**Matching a target minimum direct gap within crystals that contain gallium**

This section identifies a crystal among 13 crystals that contain gallium whose minimum direct gap equals 0.921 eV within 0.100 eV. Each candidate is calculated in turn with G0W0@PBE in VASP 6.6.1. We relax all crystal structures with PBEsol before these calculations.

For every candidate, the mean atomic mass is already known and appears in the table below.

| candidate | mean atomic mass (u) |
|---|---|
| AlGaIn2N4 (Cm) | 47.8 |
| Ga4As3P (Pmm2) | 66.8 |
| Al2Ga2AsP3 (Amm2) | 45.2 |
| Al2GaN3 (I-4m2) | 27.6 |
| AlGaInAs3 (P3m1) | 72.7 |
| YSc2GaN4 (P2/m) | 38.1 |
| Ga2In2AsP3 (Pm) | 67.1 |
| Ga3As2P (I-4m2) | 65.0 |
| GaBAs2 (R3m) | 57.6 |
| AlGa2N3 (P-3m1) | 34.7 |
| Al2GaN3 (P3m1) | 27.6 |
| Al2GaInAs3P (Pm) | 61.8 |
| ScAl3Ga2N6 (Cm) | 29.1 |

The choice of candidates follows a trend seen in earlier results for crystals that contain gallium. In these, a higher mean atomic mass usually comes with a smaller minimum direct gap.

1. For Al2GaN3 (P3m1), the first candidate, the calculation gives 4.420 eV.
2. This is too high, so we turn to a crystal with a higher mean atomic mass: Ga2In2AsP3, with a mean atomic mass of 67.1 u, gives 1.262 eV.
3. A straight line through the last two results puts the target at a mean atomic mass of about 71.4 u. Of the remaining candidates, AlGaInAs3 comes closest (72.7 u) and gives 0.895 eV.

The value matches the target of 0.921 eV within the tolerance, so this crystal ends the search after three runs.